### Selecting the biaxial strain in the (100) plane for a given mean nearest-neighbour distance in TiPbN2 (P4/nmm)

The aim is to determine the biaxial strain in the (100) plane at which the mean nearest-neighbour distance of TiPbN2 (P4/nmm) reaches 2.0390 Å to within 0.0020 Å. The question is addressed through calculations with r2SCAN in VASP. Runs were possible at -3.6, -2.4, -1.2 and 0 % only, and the discussion below is confined to these settings.

The first calculation, at 0 %, gives 2.0547 Å.
At -1.2 %, the calculation gives 2.0400 Å. This setting was selected because the preceding value was too high and because stretching a crystal usually moves its atoms apart.
The deviation from the target is within the tolerance. The search is accordingly complete after two runs.